The density of crystals that contain boron: locating a target value

Among 15 crystals that contain boron, one is to be found whose density equals 4.4 g/cm³ within a tolerance of 0.2 g/cm³. The candidates are calculated one after another, with MACE-MPA-0 in MACE 0.3.16.

Below, each candidate is listed together with its known mean atomic mass.

```
candidate     structure  mean atomic mass (u)
ZrZnB2O6            R-3                 27.42
FeCoB2           Pmn2_1                 34.10
Y2InBN4              Cm                 44.93
Ga2BAs3            P3m1                 62.50
In5B2Sb7            R3m                103.43
Ba3BAsO3       P6_3/mmc                 68.21
Al4GaBN6             Cm                 22.71
Ir2B       antifluorite                131.75
NiB           NiAs type                 34.75
K2ZrAlBO6           R3m                 27.56
FeCoB                Cm                 41.86
Mo5B6              Cmmm                 49.51
ScGaBN3              Cm                 27.92
GaB3SbAs3           R3m                 56.08
NbB                Cmcm                 51.86
```

Earlier results for crystals that contain boron show a tendency for a higher mean atomic mass to go with a higher density, and this tendency guides the search. A first calculation is made for NiB, giving 6.9 g/cm³. This is too high, so a crystal with a lower mean atomic mass is taken next: ZrZnB2O6, whose mean atomic mass is 27.42 u. It gives 4.4 g/cm³. The search is concluded here, as this crystal gives the required value.